The aim is to find the biaxial strain in the (0001) plane that brings the density of HfSnS4 (P-3m1) to 5.12 g/cm³ with a tolerance of 0.01 g/cm³. Calculations are carried out at the vdW-DF-cx level in SIESTA. Runs are available exclusively at -1.2, 0, +1.2 and +2.4 %, and no intermediate settings were examined.

At +1.2 %, the first run returns 5.21 g/cm³. The present value is too high. Because stretching a crystal usually lowers its density, the appropriate next setting is +2.4 %, and this yields 5.13 g/cm³. The result agrees with 5.12 g/cm³ to within the tolerance, so the search ends here, after two runs in total.